This search examines 10 films that contain ruthenium for a maximum atomic spin moment of 0.631 μB, with a tolerance of 0.060 μB. Each candidate is calculated individually with PBEsol, using the unnamed plane-wave code.

The density of states near the Fermi level of each candidate is known from earlier calculations and is listed below.

| candidate | crystal structure | film | DOS within 0.2 eV of the Fermi level (states/eV per atom) |
|---|---|---|---|
| CoNiPtRu(110) | P4mm | 3.7 Å | 1.492 |
| Co3IrRu2(10-10) | P-3m1 | 9.1 Å | 1.291 |
| Al6Ni5Cu4Ru5(110) | – | 10 Å, Cu at the surface | 0.790 |
| CoRuSi2(001) | P2_1 | 13.7 Å | 0.519 |
| FeRu2Pb(110) | Heusler | 8.8 Å | 1.170 |
| Ti2Ru2SeO7(010) | – | 13 Å, Se at the surface | 0.608 |
| Co2RhRu2(11-20) | R3m | 7.8 Å | 1.495 |
| CoRuSiGe(100) | – | 14 Å, Ge at the surface | 0.548 |
| LiZn2Ru(100) | – | 7 Å, Li at the surface | 0.623 |
| V3CoRu2(110) | – | 13 Å, Co at the surface | 1.437 |

Since earlier results for films that contain ruthenium show a larger maximum atomic spin moment mostly where the density of states near the Fermi level is higher, the candidates are chosen with this in view.

The first calculation, for FeRu2Pb(110), gives 2.886 μB. Since the result is too high, the search moves to a lower density of states near the Fermi level. The candidate CoRuSi2(001), whose density of states near the Fermi level is 0.519 states/eV per atom, gives 0.534 μB. A straight line through the last two results puts the target at a density of states near the Fermi level of about 0.546 states/eV per atom. Of the remaining candidates, CoRuSiGe(100) comes closest, at 0.548 states/eV per atom, and gives 0.622 μB. The search among the crystals is therefore complete, with this crystal meeting the target of 0.631 μB.